Runs with HSE06@PBE in GPAW are used to find the biaxial strain in the (001) plane that brings the band gap of Mo4Te7S (Cm) to 0.97 eV, within 0.01 eV. The crystal structures come from an earlier relaxation with rev-vdW-DF2. The choice is limited to -3, -1.5, 0 and +1.5 %, since runs are possible only there.

The search starts at +1.5 %, which gives 1.02 eV. At the first setting, which lies at one end of those available, the value is too high. It follows that the next candidate is 0 %. This run gives 0.97 eV. The result is within the tolerance, and no further run is needed.